This memo describes a search among 10 crystals that contain oxygen for a crystal whose formation energy is -0.796 eV/atom, within 0.080 eV/atom. Each candidate is calculated in turn with PBE+D3(BJ) in Quantum ESPRESSO.

For each candidate, the mean atomic mass is already known and is given in the following table.

```
candidate  structure  mean atomic mass (u)
AgAsO2          P4mm                 53.70
Al2CO           Ima2                 20.49
Ga4O3         P2_1/m                 46.70
H2O           Cmc2_1                  6.00
AlGaO3           R3m                 28.94
GeO2           P-3m1                 34.88
Au2Hg6S3O       Pmm2                142.47
AlHO2           Pnma                 15.00
CuBiH4O4        P2/m                 34.06
CaH2O2         P-3m1                 14.82
```

In earlier results for crystals that contain oxygen, the mean atomic mass and the formation energy mostly rise together, so that a higher mean atomic mass tends to mean a higher formation energy. The candidates are picked with this in mind.

The search begins with AgAsO2. Its formation energy is -0.387 eV/atom. This is too high, so the next candidate has a lower mean atomic mass: CuBiH4O4, whose mean atomic mass is 34.06 u. It gives -0.807 eV/atom. This crystal meets the requirement, and the search ends here.